We wish to determine the strain along [100] under uniaxial stress that brings the volume per atom of NiAuSn (I4/mmm) to 17.348 Å³, to within 0.008 Å³. The calculations are made in the unnamed code with r2SCAN. The calculations can be carried out only at the following settings: -1.5, -0.75, 0, +0.75 and +1.5 %.

Our starting point is +0.75 %, which gives 17.307 Å³. Our result is too low, and we use what is known to decide the next step. As stretching a crystal usually gives it more volume, the appropriate setting is +1.5 %. With it we obtain 17.353 Å³. With this result the target is met within the tolerance. In total the search required two runs. Interpolation between the runs places the exact value of 17.348 Å³ at about +1.418 %.